**Locating the strain along [11-20] under uniaxial stress at which CoPtO2 (R-3m) attains a given volume per atom**

At which strain along [11-20] under uniaxial stress does the volume per atom of CoPtO2 (R-3m) come to 10.19 Å³, within 0.01 Å³? This was determined from r2SCAN calculations performed in VASP. Runs are available at -4.5, -3, -1.5 and 0 % and at no other settings.

The search started at 0 %, where the value obtained was 10.27 Å³. The current result was too high, and given that stretching a crystal usually gives it more volume, the appropriate next setting was -3 %. This run returned 10.12 Å³. From a linear estimate through the last two runs, the target should be reached at roughly -1.6 %. At -1.5 %, the closest accessible setting, the value was 10.20 Å³. The result is within the tolerance, and no further runs were needed. In total the search took three runs.